## Finding the biaxial strain in the (110) plane at which LiCl (rock salt) reaches a target minimum direct gap

The minimum direct gap of LiCl (rock salt) should come to 6.09 eV, within 0.04 eV. Calculations in VASP with PBEsol show at which biaxial strain in the (110) plane this happens. Runs are possible only at -3, -1.5, 0, +1.5 and +3 %.

We start at 0 % and get 6.37 eV. The value lies above the target, and a single point gives no direction. We therefore try -3 % and get 6.43 eV. The change goes the wrong way. On the other side, at +1.5 %, the value is 6.18 eV. The last two runs, joined by a straight line, point to about +3.1 %. The next run, at +3 %, the nearest available setting, gives 5.98 eV. +1.5 % and +3 % sit next to each other in the list of settings. Their results enclose 6.09 eV, but each misses it by more than the tolerance. The search stops here with +1.5 % as the closest, at 6.18 eV. A straight line between the two points crosses the target near +2.2 %.

Here are the runs, listed in the order in which they were carried out.

| strain (%) | minimum direct gap (eV) |
|---|---|
| 0 | 6.37 |
| -3 | 6.43 |
| 1.5 | 6.18 |
| 3 | 5.98 |